The task is to find, among 11 crystals that contain silver, one with a density of 6.12 g/cm³ (within 0.20 g/cm³). Candidates are calculated one by one using AM05 in Quantum ESPRESSO 7.5.

The candidates and their known mean atomic mass are as follows.

| candidate | structure | mean atomic mass (u) |
|---|---|---|
| Al2CuAg | P-3m1 | 56.3 |
| BaAg2S2 | P-3m1 | 83.4 |
| ZnAg3 | Cu3Au type | 97.2 |
| NiAg3 | Cu3Au type | 95.6 |
| ZnAgP | half-Heusler | 68.1 |
| AgBr | rock salt | 93.9 |
| BaAg2O2 | P-3m1 | 77.0 |
| Ag2HgSn | F-43m | 133.8 |
| ZrZnCuAgSe4 | I-4 | 80.5 |
| Ag3Au | Cu3Au type | 130.1 |
| Al2CuAg | P-6m2 | 56.3 |

We can use a trend seen before in crystals that contain silver: a higher mean atomic mass mostly comes with a higher density. It points to the next candidate. We start with Ag2HgSn and get 11.11 g/cm³. That is above the target. A crystal with a lower mean atomic mass should help, so BaAg2S2 (83.4 u) is next, giving 6.02 g/cm³. This is the crystal we were looking for, so the search stops here.